Goal: among 8 crystals of space group P4/mmm, a crystal with a density of states near the Fermi level of 0.31 states/eV per atom (within 0.01 states/eV per atom). Each candidate was run singly with BLYP in Quantum ESPRESSO 7.5. Geometry: relaxed with PBE prior to the calculations recorded here.

Candidates, with their mean atomic mass already known:

| candidate | mean atomic mass (u) |
|---|---|
| NiCu6Pt | 79.38 |
| BaSrTa2O6 | 68.28 |
| TiAlBi2O6 | 58.88 |
| TiCo6W | 73.16 |
| YGa5Co | 70.92 |
| AlRuBi2O6 | 64.20 |
| BaSrRu2O6 | 52.31 |
| Sr2TiNbO6 | 41.20 |

Guide for the choice: in earlier results for crystals of space group P4/mmm, those with a higher mean atomic mass mostly also had a higher density of states near the Fermi level. A first calculation on BaSrTa2O6 gave a density of states near the Fermi level of 0.25 states/eV per atom. The last result was below the target. Next was YGa5Co, chosen for its higher mean atomic mass of 70.92 u, and it gave 0.31 states/eV per atom. Its result lay within the tolerance, so this was the crystal looked for. The search ended after two runs.